## Finding the pressure at which YC2 (I4/mmm) reaches a target volume per atom

For YC2 (I4/mmm), we look for the pressure that gives a volume per atom of 13.62 Å³ within 0.06 Å³. Each run is a calculation with PBE in CP2K. The setup permits calculations at 0, 3, 6 and 12 GPa, and no other values can be chosen.

At 0 GPa, the calculation yields 13.99 Å³. The value obtained so far is too high. Since pressure lowers the volume per atom, the next run uses 3 GPa, which gives 13.63 Å³. The result falls within the tolerance, and the search stops after two runs.